# Searching crystals that contain calcium for a chosen formation energy

This search goes through 12 crystals that contain calcium to find one with a formation energy of −2.66 eV/atom, within 0.10 eV/atom. The formation energy is calculated with PBEsol in VASP, one candidate at a time. Before we start, let's look at the volume per atom of each candidate, as found in earlier calculations.

| candidate | volume per atom (Å³) |
|---|---|
| SrCaF4 (R-3m) | 14.6 |
| SrCaZrSnO6 (F-43m) | 13.6 |
| Ca3HfMoO7 (I4mm) | 13.1 |
| Ca4Se3O (Pm-3m) | 23.0 |
| CaGaAsO (P6_3mc) | 18.7 |
| CaC2 (rutile) | 16.8 |
| CaMg2SbAs (P-3m1) | 25.4 |
| Ca3PbF8 (Pm-3m) | 14.3 |
| Ca3SnO (Pm-3m) | 21.8 |
| CaFe4Sb12 (Im-3) | 21.9 |
| CaHfO2 (R3m) | 17.0 |
| BaCaTi2O6 (I-42m) | 12.0 |

Since earlier results for crystals that contain calcium show that a larger volume per atom mostly comes with a higher formation energy, the volume per atom gives us a hint about where to look.

1. First on the list is CaFe4Sb12, which gives a formation energy of −0.22 eV/atom.
2. That is too high, so next is a crystal with a smaller volume per atom: SrCaZrSnO6, at 13.6 Å³. It gives −2.80 eV/atom.
3. Next, we draw a straight line through the last two results. It meets the target near a volume per atom of 14.1 Å³, so we take Ca3PbF8, the closest remaining candidate at 14.3 Å³, and get −3.55 eV/atom.
4. Here Ca3PbF8 breaks the rule of thumb, since its result lies further from the target. This shows that volume per atom is not everything, so we keep searching. Because the result is too low, we choose CaHfO2, whose volume per atom of 17.0 Å³ is larger. Its result is −2.61 eV/atom.

Here we have found the crystal we wanted, after four runs.